Finding the strain along [11-20] under uniaxial stress that gives HgCdTe2 (P3m1) its target volume per atom

We want the strain along [11-20] under uniaxial stress at which the volume per atom of HgCdTe2 (P3m1) comes to 34.11 Å³, give or take 0.02 Å³. Calculations with PBEsol in GPAW 26.7.0 should tell us. The settings available for runs are -3, -2, -1 and 0 %, and only those.

Starting point: 0 %, which gives 34.23 Å³. So far the result is too high. We know that stretching a crystal usually gives it more volume, so that points to -1 % as the next setting. It gives 34.12 Å³. That result is within the tolerance, which wraps up the search after two runs.